Maximum zone-centre phonon frequency without LO shift of MgGeN2 (P3m1) as a function of biaxial strain in the (0001) plane

Target: a maximum zone-centre phonon frequency without LO shift of 781.03 cm⁻¹ ± 2.00 cm⁻¹ for MgGeN2 (P3m1). Setting varied: biaxial strain in the (0001) plane. Method: PET-OMAD-S in UPET 0.3.1. Runs are available only at 0, +1, +2 and +3 %.

The first run, at 0 %, gives 814.52 cm⁻¹. A run at one limit of the range gave a value that is too high. The search can only move inward from there. Next comes +1 %, with a result of 799.68 cm⁻¹. A linear estimate from the last two runs puts the target near +2.3 %. The closest setting available is +2 %, and it yields 791.25 cm⁻¹. From the last two runs, a straight line places the target at roughly +3.2 %, so the nearest available setting, +3 %, is run next and gives 781.79 cm⁻¹. The result matches the target of 781.03 cm⁻¹ within the tolerance, so the search stops after four runs.